We want to find the strain along [100] under uniaxial stress at which SiC3 (Imm2) has a band gap of 0.71 eV, to within 0.03 eV, using PW91 calculations in GPAW. These calculations start from structures previously relaxed with PBEsol. Calculations are available only at the following settings: 0, +1, +2 and +3 %.

A first calculation at 0 % yields 0.47 eV. The opening run was placed at the edge of the range of settings. Its result fell short of the target, which leaves only the settings on one side to explore. Moving to +1 % gives 0.63 eV. That moved in the right direction without reaching the target. A run further on, at +3 %, gives 0.80 eV. Drawing a straight line through the two most recent results, the target lies at roughly +1.9 %. At the nearest setting, +2 %, the result is 0.77 eV. The two neighbouring settings +1 % and +2 % bracket the target of 0.71 eV, and neither comes within the tolerance. The nearer result belongs to +2 % and equals 0.77 eV. Drawing a straight line between the two results suggests that the target would be reached at about +1.6 %.